Which of 10 crystals that contain antimony has a transverse speed of sound of 2.9 km/s, to within 0.1 km/s? To answer this, the transverse speed of sound is calculated for individual candidates in turn, using r2SCAN in VASP. The candidates and their mean nearest-neighbour distance, as obtained in earlier calculations, are listed in the table below.

| candidate | mean nearest-neighbour distance (Å) |
|---|---|
| Si3Sb4 (P-43m) | 2.63 |
| AlGa2SbP2 (P3m1) | 2.41 |
| Ni3Sb (Cu3Au type) | 2.61 |
| GaInSbP (R3m) | 2.48 |
| AlGaIn2Sb4 (Pmm2) | 2.72 |
| PbSb2O6 (P-31m) | 2.06 |
| In2SbAs (Pmn2_1) | 2.69 |
| AlGaSbAs (I2_12_12_1) | 2.52 |
| Al2GaIn3Sb6 (P31m) | 2.71 |
| Ga6SbAsP4 (C222) | 2.40 |

The selection relies on a trend seen in earlier results for crystals that contain antimony: those with a larger mean nearest-neighbour distance mostly have a lower transverse speed of sound. Starting with AlGaIn2Sb4, the calculation yields a transverse speed of sound of 2.3 km/s. Since the result falls short of the target, the next candidate should have a smaller mean nearest-neighbour distance. This is AlGa2SbP2 (2.41 Å), which gives 3.3 km/s. A straight line through the last two results puts the target at a mean nearest-neighbour distance of about 2.53 Å. Of the remaining candidates, AlGaSbAs comes nearest (2.52 Å), and it gives 2.9 km/s. This is the crystal that was sought, and the search ends.